Which of the crystals of three elements has the wanted effective hole mass

This search goes through 8 crystals of three elements to find one whose effective hole mass is 0.45 mₑ, within 0.06 mₑ. Candidates are run one at a time with RPBE+D3 in GPAW 26.7.0. All structures were first relaxed with PBE+D3(BJ) and then used as they were.

For each candidate, the minimum direct gap is already available from earlier calculations. The values are as follows.

```
candidate  structure  minimum direct gap (eV)
Ga8SeS7         P3m1                      1.7
SiPbCl6           C2                      3.7
Ga8Se5S3        P3m1                      1.2
GaInSe2         C2/m                      0.9
Al8Se5S3        P3m1                      2.4
CuAuBr2        P-4m2                      0.4
AlGa5N6        P-6m2                      1.9
In4Se3S       Pmn2_1                      0.6
```

Among crystals of three elements, a larger minimum direct gap has mostly gone with a larger effective hole mass in earlier results, and the search uses this to choose the next candidate.

The search begins with Ga8Se5S3, whose effective hole mass is 0.31 mₑ. Too low, so we choose a larger minimum direct gap. The next candidate is Ga8SeS7 (1.7 eV), which gives 0.41 mₑ. Since this matches 0.45 mₑ within the tolerance, the search ends with this crystal.